This part of the data set records a search for the strain along [11-20] under uniaxial stress that brings the minimum direct gap of Ge2Sb2Te5 (P-3m1) to 0.253 eV, to within 0.005 eV, using calculations with PBE in GPAW. The calculations start from crystal structures that had previously been relaxed with rev-vdW-DF2. The settings available for runs are 0, +1, +2 and +3 %, and each run uses exactly one of them.

The initial run is made at 0 % and gives 0.270 eV. The search began at one end of the settings, where the result turned out too high. Only one direction was left open after that, and the following run, at +2 %, gave 0.222 eV. From a straight line through the previous two points, the target should lie at about +0.7 %. The run at +1 %, the closest setting available, returns 0.252 eV. That result lies close enough to the target of 0.253 eV, and no further runs were needed.